## Finding a wanted change in volume per atom among point defects in crystals that contain selenium

Among 14 point defects in crystals that contain selenium, one is sought whose change in volume per atom equals -1.128 % within 0.200 %. Each candidate is calculated in turn with PBE+D3(BJ) in the unnamed code.

From earlier calculations, the distance to the site's neighbours is known for every candidate. The values are shown below.

```
candidate	crystal structure	defect	mean distance to neighbours (Å)
Al4Se3S	P3m1	Si-doped, cell of 32 atoms	2.41
NbWTe2Se2	P3m1	Ta-doped, cell of 24 atoms	2.67
WMoSe2S2	P-6m2	Sc-doped, cell of 24 atoms	2.50
Ta3NbSeS7	P3m1	Cl-doped, cell of 48 atoms	2.56
WMoTe2Se2	P3m1	Sb-doped, cell of 24 atoms	2.86
Hf2Te2SeS	Cm	As-doped, cell of 36 atoms	2.63
Ga2TeSe	R3m	P-doped, −0.5% biaxial strain in the (0001) plane, cell of 28 atoms	2.37
VSe2	CdI2 type	Cl-doped, +1.5% biaxial strain in the (0001) plane, cell of 24 atoms	2.49
Pt3Se4S2	P3m1	Sb-doped, cell of 36 atoms	2.64
Ga2In2TeSe3	R3m	As-doped, cell of 32 atoms	2.46
Ga4TeSe3	P3m1	As-doped, +2.4% biaxial strain in the (0001) plane, cell of 32 atoms	2.46
Ga4TeSe2S	P3m1	Sb-doped, cell of 32 atoms	2.60
ZrHfTe2Se2	P3m1	As-doped, cell of 24 atoms	2.62
TaW3Se4S4	P3m1	Sb-doped, cell of 36 atoms	2.72
```

Among point defects in crystals that contain selenium, a larger distance to the site's neighbours has mostly gone with a larger change in volume per atom in earlier results, and the search makes use of this.

The first candidate is Si-doped Al4Se3S, whose change in volume per atom comes out as -1.878 %. The value falls short of the target. The next choice is As-doped Ga2In2TeSe3, which has a larger distance to the site's neighbours of 2.46 Å, and the calculation gives -1.131 %. This crystal meets the target of -1.128 % within the tolerance, and the search ends after two runs.